### Finding the thickness of a film with (001) faces that gives MgS (rock salt) a target mean nearest-neighbour distance

The target here is a mean nearest-neighbour distance of 2.576 Å for MgS (rock salt), accepted within 0.001 Å. Runs at different values of the thickness of a film with (001) faces are calculated with PBE in VASP until one meets it. No run can be made at settings other than 7.8, 10.4, 13.1 and 15.7 Å.

A first run is made at 10.4 Å. It gives 2.564 Å. This is below the target, and a single run does not show which way to move, so a second run is made at 7.8 Å. It gives 2.561 Å. The change went the wrong way. Moving to the other side, to 13.1 Å, gives 2.570 Å. The last step went the right way but not far enough, so the next run is at 15.7 Å, further on. It gives 2.576 Å. That is close enough to the target of 2.576 Å, and the search stops after four runs.